For ZnGaAgSe3 (Cm), the thickness of a film with (010) faces is varied until the minimum direct gap is 1.584 eV within 0.030 eV. Each run is a PBEsol+D3(BJ) calculation in GPAW. Structures were relaxed beforehand with HSE06. Calculations are available at 4, 6, 8 and 10 Å and at no other settings.

The first run, at 10 Å, gives 1.276 eV. Since the first run was at the end of the range and already came out too low, the search can move in one direction only. 8 Å gives 1.499 eV. Not far enough yet. The next run, further along at 4 Å, gives 2.051 eV. Target bracketed by 4 Å and 8 Å. Next run at 6 Å, between them: 1.584 eV. Close enough to 1.584 eV, and the search stops here.

Full run list, in order:

\begin{tabular}{lr}
\hline
thickness (Å) & minimum direct gap (eV) \\
\hline
10 & 1.276 \\
8 & 1.499 \\
4 & 2.051 \\
6 & 1.584 \\
\hline
\end{tabular}